Problem: find the biaxial strain in the (001) plane for which the volume per atom of Ga2AsP (P-4m2) is 20.627 Å³, within 0.040 Å³. Method: calculations with LDA, carried out in SIESTA 5.4.2. Keep in mind that the crystal can be computed at -3, -2, -1 and 0 % only.

The search begins with a run at 0 %, which gives 21.091 Å³.

It is known that stretching a crystal usually gives it more volume. Since the value so far is too high, this points the search toward −2 %, and that setting gives 20.613 Å³. That result is close enough to 20.627 Å³, and the search stops after two runs.